To identify which of 12 crystals that contain tungsten had a longitudinal speed of sound of 5.89 km/s within 0.10 km/s, the candidates were calculated individually with PET-OMAD-S in UPET. The mean atomic mass of each candidate was already known and is listed in the following table.

| candidate | structure | mean atomic mass (u) |
|---|---|---|
| AlWCN | P3m1 | 59.2 |
| NbW2Si6 | Fmmm | 69.9 |
| NbWMoSi6 | Fmm2 | 60.1 |
| ZrHfW2Mo2 | Imm2 | 138.2 |
| Ti2WMoSi8 | C222 | 50.0 |
| W3Mo2Si10 | C2/m | 68.3 |
| Ni4W | I4/m | 83.7 |
| PtRuW2 | Pmm2 | 166.0 |
| Ta2W2Si5Ge3 | Pm | 90.7 |
| K3W4O12 | Im-3m | 55.0 |
| WMo3 | P4/mmm | 117.9 |
| V4W3 | I4/mmm | 107.9 |

Earlier work on crystals that contain tungsten had shown a general tendency for a higher mean atomic mass to accompany a lower longitudinal speed of sound, and the search followed this tendency.

The first calculation, for V4W3, yielded 4.78 km/s.

As the value fell short of the target, the next candidate was W3Mo2Si10, whose mean atomic mass was lower at 68.3 u. The result was 7.10 km/s.

A linear estimate based on the last two results gave a mean atomic mass of about 89.0 u. The candidate Ta2W2Si5Ge3, with 90.7 u, was closest and resulted in 5.91 km/s.

This crystal matched the target of 5.89 km/s, and the search ended after three runs.